The task is to find the strain along [1-100] under uniaxial stress at which Al4C3 (R-3m) has a volume per atom of 11.200 Å³, to within 0.010 Å³. The volume per atom is calculated with PBEsol in Quantum ESPRESSO. Calculations can only be carried out at the following settings: -4.5, -3, -1.5 and 0 %.

We start at 0 %. The result is 11.484 Å³.

It is known that stretching a crystal usually gives it more volume. Since the value so far is too high, this points the search toward -1.5 %, and that setting gives 11.389 Å³.

A linear estimate based on the last two runs gives about -4.5 %. Running at the nearest setting, -4.5 %, yields 11.205 Å³.

That result is close enough to 11.200 Å³, and the search stops after three runs.